The question is which biaxial strain in the (0001) plane brings the band gap of YAlO3 (R-3c) to 4.95 eV, with a tolerance of 0.02 eV. It is answered with PBE calculations in Quantum ESPRESSO 7.5. The calculations use geometries relaxed earlier with PBEsol. No runs can be made at settings other than 0, +0.75, +1.5 and +2.25 %.

Starting at 0 %, the result is 5.14 eV. The first run used the setting at one end of the range. Its value was too high. Only settings on one side are left, so +1.5 % is next. It gives 4.94 eV. With this result the target of 4.95 eV is met within the tolerance, after two runs in total.